For Fe3Co3S8 (R-3m), the question is which biaxial strain in the (0001) plane gives a volume per atom of 14.63 Å³, to within 0.03 Å³. It is answered with SevenNet-0 calculations in SevenNet. Runs can be performed only at -1.5, 0, +1.5 and +3 %.

Starting at +3 % gives 15.16 Å³. The value so far is too high. Since stretching a crystal usually gives it more volume, the next setting is 0 %, which gives 14.81 Å³. From the last two runs, a linear estimate places the target at roughly -1.5 %. The run at -1.5 %, the nearest setting, yields 14.64 Å³. That meets the target of 14.63 Å³ within the tolerance, and the search stops after three runs.